The search concerns which of 9 crystals that contain zirconium has a maximum zone-centre phonon frequency without LO shift of 1411.87 cm⁻¹ to within 20.00 cm⁻¹. Candidates are evaluated one by one using AM05 in SIESTA.

For each candidate, the mean nearest-neighbour distance obtained in earlier calculations is summarised in the table below.

```
candidate          structure  mean nearest-neighbour distance (Å)
ZrTiPb2O6             P4/mmm                                2.147
KCaZrNbO6              F-43m                                2.164
Zr2BC                   R-3m                                2.359
ZrTiH2                  Pmmm                                1.907
ZrHfTiSiS8               I-4                                2.304
BaZrO3      cubic perovskite                                2.269
BaSr2Zr3O9             P-3m1                                2.236
Zr2TiNbN4               Pmmm                                2.202
ZrGeO4                  Cmmm                                1.961
```

The choice of candidates is guided by earlier results for crystals that contain zirconium, in which those with a larger mean nearest-neighbour distance mostly show a lower maximum zone-centre phonon frequency without LO shift.

1. The search begins with Zr2BC, for which a maximum zone-centre phonon frequency without LO shift of 613.47 cm⁻¹ is calculated.
2. The value falls short of the target, so a candidate with a smaller mean nearest-neighbour distance is chosen. For ZrGeO4 (1.961 Å), 767.27 cm⁻¹ is obtained.
3. The result lies below the target, and the next candidate is therefore ZrTiH2, whose mean nearest-neighbour distance is smaller at 1.907 Å. A value of 1399.01 cm⁻¹ is obtained.

The target of 1411.87 cm⁻¹ is thus met by this crystal, and no further candidates were examined.